Among 10 crystals that contain strontium, we want the one that reaches a maximum zone-centre phonon frequency without LO shift of 333 cm⁻¹, within 30 cm⁻¹. We compute the maximum zone-centre phonon frequency without LO shift with r2SCAN+D3(BJ) in the unnamed plane-wave code, one crystal after another.

Here is the volume per atom for each candidate, taken from earlier calculations.

```
candidate         structure  volume per atom (Å³)
SrZrTeO2             P4/mmm                  21.1
SrCa2F6              I4/mmm                  14.2
Sr2CaMoO6              I4/m                  13.6
Sr2ScTaO6              C2/c                  13.0
SrPtTeO6               P312                  14.1
SrO2                   Cmcm                  17.1
SrO               rock salt                  17.0
SrCaSbI              P4/mmm                  35.4
SrBiAsO6               P312                  14.1
SrTiO3     cubic perovskite                  11.8
```

Here the volume per atom helps us. For crystals that contain strontium, earlier results show that a larger volume per atom mostly means a lower maximum zone-centre phonon frequency without LO shift, so we pick candidates accordingly. Our first calculation, for SrCa2F6, gives a maximum zone-centre phonon frequency without LO shift of 417 cm⁻¹. That is too high, so we pick a crystal with a larger volume per atom: SrO2, at 17.1 Å³, which gives 889 cm⁻¹. Here SrO2 pulls us away from the target, contrary to what volume per atom suggests. So volume per atom is not all that matters, and we continue. Since we're above the target, we try SrCaSbI, with its larger volume per atom of 35.4 Å³. It gives 172 cm⁻¹. Since we're below the target, we try SrZrTeO2, with its smaller volume per atom of 21.1 Å³. It gives 331 cm⁻¹. That matches what we want, so this crystal is our answer.